This search looks for the biaxial strain in the (0001) plane that gives Si5Ge4C (R3m) a mean nearest-neighbour distance of 2.2533 Å, within 0.0020 Å. Each run is a calculation with PBEsol in the unnamed code. Runs were possible at a fixed set of values, namely 0, +1, +2 and +3 %.

A first run at +3 % returns 2.2772 Å. The result is too high. Basic physics says that stretching a crystal usually moves its atoms apart. This makes +2 % the sensible next setting. It returns 2.2660 Å. Drawing a straight line through the last two results points to about +0.9 %. The closest setting we can use is +1 %. It gives 2.2543 Å. This meets the target closely enough, and the search ends.